# Finding the shear strain between [001] and [110] that gives PdPt (I4_1/amd) the wanted mean nearest-neighbour distance

This entry tracks the search for the shear strain between [001] and [110] that brings the mean nearest-neighbour distance of PdPt (I4_1/amd) to 2.75 Å, within 0.01 Å, using EAM calculations in LAMMPS. The available runs cover 0, +1.2, +2.4 and +3.6 %, and nothing in between or beyond.

A first calculation at +2.4 % comes out at 2.72 Å.

This is too low. A single run can't tell us which way to move, so the next run is at 0 %, giving 2.75 Å. The run at 0 % gives 2.75 Å, close enough to 2.75 Å. That took two runs in total.